### Crystals that contain silicon screened for a prescribed mean nearest-neighbour distance

This section describes a search among 9 crystals that contain silicon for a mean nearest-neighbour distance of 2.468 Å, with a tolerance of 0.020 Å. Calculations are performed with PET-OMat-S in UPET 0.3.1, one candidate at a time. Before the search, the mean atomic mass of each candidate is already available, as shown in the following table.

| candidate | mean atomic mass (u) |
|---|---|
| Ti3Mo3SiGe2 (P-62m) | 67.2 |
| HfSi (P6_3/mmc) | 103.3 |
| Si3SnC2 (I-4m2) | 37.8 |
| Nb5Si3 (I4/mcm) | 68.6 |
| Si2Ge3Sn2C (Cm) | 65.4 |
| Si3N4 (P6_3/m) | 20.0 |
| Si3Ge3SnC (Amm2) | 54.1 |
| Si3Ge4Sn (P3m1) | 61.7 |
| Si5Ge3SnC3 (Pm) | 42.8 |

In earlier results for crystals that contain silicon, the mean nearest-neighbour distance is mostly larger when the mean atomic mass is higher. The selection of candidates is based on this. The search starts with Si3SnC2, which gives 2.089 Å. The last result falls short of the target. A candidate with a higher mean atomic mass is therefore calculated: Nb5Si3 (68.6 u), which yields 2.571 Å. Drawing a straight line through the last two points, the target should sit near a mean atomic mass of 62.0 u. Si3Ge4Sn is nearest among those left, with 61.7 u, and comes out at 2.454 Å. This is within the tolerance around the target of 2.468 Å, so this crystal is the one sought. The search is ended after three runs.